Which of the crystals of space group Imm2 has the wanted minimum optical phonon frequency

Candidates are 14 crystals of space group Imm2. Want minimum optical phonon frequency at 123.9 cm⁻¹, within 5.0 cm⁻¹. PBEsol in VASP, one at a time.

Earlier calculations give the bulk modulus of each candidate. They are listed below.

| candidate | bulk modulus (GPa) |
|---|---|
| AlGaInN3 | 172.5 |
| B3PN2 | 272.1 |
| Cd2Hg3Te4Se | 43.1 |
| Ga3AsPN | 97.2 |
| Al3In2As3P2 | 70.4 |
| Hg3TeSeS | 50.1 |
| Cd3Te2Se | 44.8 |
| Al3SbAs2 | 65.1 |
| Zn2BeSe2S | 74.3 |
| Mg3Te2Se | 39.8 |
| Mg3Se2S | 51.3 |
| Al5As2P3 | 80.0 |
| Ta2AsP | 205.1 |
| ZnHg2Te2S | 49.9 |

Earlier results on crystals of space group Imm2: bulk modulus and minimum optical phonon frequency mostly rise together. A higher bulk modulus usually means a higher minimum optical phonon frequency. This guides which candidate to try.

1. Began with Cd2Hg3Te4Se, which gives 17.5 cm⁻¹.
2. Under target, so higher bulk modulus next. Candidate Ga3AsPN, bulk modulus 97.2 GPa. Result: 72.1 cm⁻¹.
3. From the last two results, a straight line points to a bulk modulus of about 148.5 GPa. Ran AlGaInN3 (172.5 GPa): 127.3 cm⁻¹.

The crystal we looked for is found. The search ends.